We are looking for a crystal among 16 films with (100) faces whose ionisation energy is 3.724 eV, give or take 0.100 eV. Each candidate is calculated separately with HSE06@PBE in GPAW 26.7.0. The geometries come from an earlier relaxation with PBE.

The table below lists the band gap of each candidate, taken from earlier calculations.

```
candidate,crystal structure,film,band gap (eV)
GeO2(100),rutile,4.5 Å,4.139
Ga6AsP5(100),C2,5.9 Å,1.004
InAlN2(100),Pna2_1,11.5 Å,1.982
Al10Ga5Sb6As9(100),–,"10 Å, Sb at the surface",0.954
Al2SeS(100),Pmn2_1,5.6 Å,1.267
HfO2(100),P4_2/nmc,3.6 Å,5.689
AlGa2As3(100),Imm2,4.1 Å,2.462
SiGe2(100),C2/m,"18.0 Å, H-capped",1.294
Li3AgBrCl3(100),I4mm,12.9 Å,4.066
Na5I2Cl3(100),C2/m,18.4 Å,4.461
Na2HgO2(100),I4/mmm,3.5 Å,3.180
Ga2AsP(100),Pmn2_1,5.9 Å,1.617
Li2AgSb(100),Cmcm,8.1 Å,0.757
YAlGaN3(100),P2_1,15.3 Å,3.046
Al3Ga2As3P2(100),Imm2,8.0 Å,1.883
Mg2ZnO3(100),C2/m,19.2 Å,4.191
```

Among films with (100) faces, a larger band gap mostly goes with a higher ionisation energy, according to earlier results. That helps us decide which candidate to try.

The search begins with AlGa2As3(100). Its ionisation energy is 5.783 eV. Since the result is too high, the next candidate should have a smaller band gap. We take Li2AgSb(100) (0.757 eV) and get 3.715 eV. That matches the target within the tolerance, and the search ends with this crystal.